# Search over biaxial strain in the (0001) plane for a target minimum optical phonon frequency of RbPb2PBr2 (P-6m2)

I searched for the biaxial strain in the (0001) plane that gave RbPb2PBr2 (P-6m2) a minimum optical phonon frequency of 28.42 cm⁻¹ within 0.50 cm⁻¹, calculating each setting with PET-MAD-S 1.6 in UPET. Only the settings -2, -1, 0, +1 and +2 % were available for runs, so I could not check anything in between.

At 0 %, the first result was 31.08 cm⁻¹.

Too high, and one point was not enough to know the direction. A second run at +1 % gave 28.26 cm⁻¹.

With that run inside the tolerance, the search was complete after two runs.

An interpolation between the calculated points gave about +0.94 % for exactly 28.42 cm⁻¹.